# Lattice parameter a of GeSnSb2Te5 (Cm) as a function of share of Te replaced by Se

We search for the share of Te replaced by Se that brings the lattice parameter a of GeSnSb2Te5 (Cm) to 13.89 Å. The tolerance is 0.03 Å. All runs use PBE in VASP. Calculations can be done for 0, 40, 60, 80 and 100 % and for no other setting.

At 40 %, the first run yields 13.80 Å.

The value is below the target. The direction is not yet known, so a second run follows at 60 %. It gives 13.47 Å.

The result moved away from the target. Reversing the direction, we run at 0 % and get 13.90 Å.

This falls within the tolerance of the target value, 13.89 Å. The search ends after three runs.

An interpolation between the runs puts exactly 13.89 Å at roughly 4.0 %.